The aim is to locate the biaxial strain in its plane for which ZrHfTaS6 (single layer) has a mean nearest-neighbour distance of 2.520 Å, accurate to 0.001 Å, and MACE 0.3.16 calculations at the MACE-MPA-0 level serve this purpose. In practice this question can only be addressed at -1.2, 0, +1.2 and +2.4 %, since these are the only settings at which runs are possible.

The first run, at +2.4 %, gives 2.527 Å. The result so far was too high, and since stretching a crystal usually moves its atoms apart, the next run used 0 %, which gave 2.512 Å. On a linear estimate the target lies at about +1.3 %, and at +1.2 %, the nearest setting available, one obtains 2.520 Å. This lies within the tolerance, and the search ended there.

All of the runs mentioned in this section appear in the table below, listed in the order they were performed.

| strain (%) | mean nearest-neighbour distance (Å) |
|---|---|
| 2.4 | 2.527 |
| 0 | 2.512 |
| 1.2 | 2.520 |